### Pressure and the lattice parameter a of LiF (rock salt)

This section determines the pressure at which the lattice parameter a of LiF (rock salt) reaches 3.9050 Å, within 0.0070 Å. The question is answered by calculations with r2SCAN in VASP 6.6.1. For this purpose, computations are limited to the values 0, 2.5, 5, 7.5 and 10 GPa.

The search begins at 0 GPa, where the result is 3.9788 Å.
It is known that pressure usually shortens the lattice parameters. As the value at this stage is too high, the search proceeds to 2.5 GPa, which gives 3.9416 Å.
The last two runs, joined by a straight line, indicate the target at roughly 5.0 GPa. The closest setting that can be used is 5 GPa, where the result is 3.9069 Å.
The target is thereby reached within the tolerance, and the search closes after three runs.